I looked for a crystal among 11 crystals of space group Pm-3m with a volume per atom of 20.35 Å³, give or take 0.70 Å³. Each candidate was calculated in turn with PBE+rVV10L in VASP 6.6.1. The table below lists the mean atomic mass of each candidate, which was already known.

| candidate | mean atomic mass (u) |
|---|---|
| Al3InN4 | 31 |
| Zr3HfC4 | 63 |
| ZrRu3C | 81 |
| Sc3InN4 | 38 |
| Sc3GaC | 43 |
| Sn | 119 |
| Ti3InN4 | 39 |
| K3AuO | 66 |
| Sc3GaSi | 47 |
| SnPb3Te4 | 156 |
| Sc3GaGe | 55 |

In earlier results for crystals of space group Pm-3m, the volume per atom is mostly larger when the mean atomic mass is higher. This trend guides the choice.

The search starts at Zr3HfC4, whose volume per atom is 12.85 Å³. To bring the value up I chose ZrRu3C, with a higher mean atomic mass (81 u). It gives 13.57 Å³. Below the target, so I went to a higher mean atomic mass. Sn (119 u) gives 28.81 Å³. After three runs, the search ends without a match. Going by the results so far and the rule I used to pick candidates, the crystal I am after should have a mean atomic mass between 81 u and 119 u, but none of the untried candidates falls in that range. The closest I got was ZrRu3C, at 13.57 Å³.